## Picking a crystal by its mean nearest-neighbour distance from crystals that contain antimony

The task is to find, among 13 crystals that contain antimony, a crystal whose mean nearest-neighbour distance is 2.04 Å within 0.03 Å. I run PBEsol in the unnamed code for one candidate after another.

The mean atomic mass of each candidate is already known and listed below.

| candidate | mean atomic mass (u) |
|---|---|
| ScSb (rock salt) | 83 |
| AlIn4Sb2P3 (Cm) | 82 |
| Sb2O5 (P2_1/c) | 46 |
| GaBiSbAs (R3m) | 119 |
| BiSbO4 (P-4m2) | 66 |
| Ge2BiSb3Te4Se4 (Cm) | 110 |
| Al4Ga2Sb3AsP2 (Pm) | 62 |
| NbSb5O6 (I4/mmm) | 66 |
| HfRhSb (half-Heusler) | 134 |
| Al5In2Sb3AsP3 (Cm) | 64 |
| Ga10Sb7As2P (Pm) | 87 |
| ScSbO4 (P-4m2) | 38 |
| Al4SbP3 (R3m) | 40 |

Earlier results for crystals that contain antimony show that those with a higher mean atomic mass mostly have a larger mean nearest-neighbour distance. I use this to choose the next candidate.

I start with AlIn4Sb2P3. The calculation gives 2.54 Å. Since the value is too high, I move to ScSbO4, whose mean atomic mass is lower at 38 u. The result is 2.03 Å. That fits 2.04 Å within the tolerance, and the search ends after two runs.